We run UPET with PET-OMAD-S on ZrB2 (P6/mmm) and change the share of Zr replaced by V until the mean nearest-neighbour distance lands on 1.986 Å, within 0.007 Å. We can only run calculations at 0, 33.3, 66.7 and 100 %, so those are the settings we have to work with.

Our first try is at 100 %, and it comes out at 1.907 Å.

Starting at an end of the range, we get a value that is too low. That leaves one direction to search in. 33.3 % comes next and gives 1.990 Å. That is within the tolerance, so we stop here after two runs.